This protocol describes a search for the biaxial strain in the (100) plane at which the mean nearest-neighbour distance of Ge4Sn4Te7Se (Cm) equals 2.8405 Å within 0.0010 Å. All runs use PET-MAD-S 1.6 in UPET 0.3.1. In this protocol, the allowed settings are fixed to -2.25, -1.5, -0.75 and 0 %. Intermediate settings cannot be run.

At -2.25 %, the first calculation gives 2.8139 Å. Known from physics: stretching a crystal usually moves its atoms apart. With the current value too low, the search moves to -1.5 % and obtains 2.8235 Å.

A straight line through the last two runs reaches the target at about -0.17 %. The nearest available setting is 0 %, which gives 2.8400 Å. That is close enough to the target, and no further run is needed.